Search for a specified band gap among crystals of space group Cm

This memo describes a search among 12 crystals of space group Cm for one with a band gap of 0.34 eV, within 0.06 eV. Candidates are calculated one by one with PBE+D3 in GPAW 26.7.0. The calculations were performed on structures that had been relaxed beforehand with PBE.

The mean atomic mass of each candidate is already known and is listed below.

\begin{tabular}{lr}
\hline
candidate & mean atomic mass (u) \\
\hline
Al2Ga2InAs2P3 & 55.10 \\
AlIn3P4 & 61.92 \\
Sn4TeSeS6 & 72.81 \\
Ga8SbAsP6 & 58.77 \\
Ga8Sb3As5 & 81.10 \\
In5SbAs4 & 99.55 \\
Al2Ga2InAs4P & 63.89 \\
AlGaO3 & 28.94 \\
Ga4In4As3P5 & 69.86 \\
Al2Ga2InAsP4 & 50.70 \\
AlGa6Sb7 & 92.69 \\
In5As4P & 90.48 \\
\hline
\end{tabular}

Previous results for crystals of space group Cm suggest that a higher mean atomic mass is mostly accompanied by a smaller band gap. The next candidate is chosen on this basis.

The initial candidate is In5As4P, which gives 0.00 eV.

With the result too low, a candidate with a lower mean atomic mass is selected, namely Ga8Sb3As5 at 81.10 u. It yields 0.00 eV.

Since the result falls short of the target, the next candidate should have a lower mean atomic mass. This is Sn4TeSeS6 (72.81 u), which gives 0.32 eV.

The crystal sought has thus been found after three runs.